The target is a Fermi velocity of 13.352 ×10⁵ m/s for Au (fcc), with a tolerance of 0.010 ×10⁵ m/s. The setting varied is pressure, and each point is calculated with PBEsol in VASP 6.6.1. The accessible settings are limited to 0, 3, 6 and 12 GPa.

A first calculation at 12 GPa returns 13.619 ×10⁵ m/s.
Since the first run, at the extreme setting, came out too high, the search can only move in one direction. 3 GPa comes next and gives 13.427 ×10⁵ m/s.
A linear estimate from the last two points gives about −0.5 GPa. The closest setting available, 0 GPa, gives 13.355 ×10⁵ m/s.
That matches the target of 13.352 ×10⁵ m/s within the tolerance, and the search stops here.